In6Sb3As2P (Cm): adjusting biaxial strain in the (100) plane to reach a set volume per atom

Goal: a volume per atom of 26.52 Å³ (within 0.04 Å³) for In6Sb3As2P (Cm), reached by changing the biaxial strain in the (100) plane. Calculations were done with PBE in GPAW. The possible settings were -1, -0.5, 0, +0.5 and +1 %, and runs were restricted to these.

At +1 %, the first calculation gave 27.10 Å³. Because stretching a crystal usually gives it more volume and the last result was too high, the next setting followed directly: 0 %. Its run gave 26.72 Å³.

From a linear estimate through the last two runs, the target lay at about −0.53 %. We ran the nearest available setting, −0.5 %, and got 26.55 Å³. With 26.55 Å³ at −0.5 %, the 26.52 Å³ target was reached in three runs.